At which biaxial strain in the (0001) plane does the c-axis product of resistivity and mean free path of Y2C (R-3m) reach 36.795 ×10⁻¹⁶ Ω m², within 0.700 ×10⁻¹⁶ Ω m²? I answer this with r2SCAN calculations in the unnamed code. I can give results for -3, -2, -1 and 0 % only, since these are the settings at which runs are possible.

At 0 %, the first result is 50.585 ×10⁻¹⁶ Ω m². At the extreme setting used first, the computed value is too high. The remaining settings lie on a single side, and -1 % is taken next. It gives 45.876 ×10⁻¹⁶ Ω m². Drawing a straight line through the last two results, I expect the target at about -2.9 %. At -3 %, the nearest setting, I get 36.881 ×10⁻¹⁶ Ω m². The target is met at -3 %, with 36.881 ×10⁻¹⁶ Ω m², after three runs.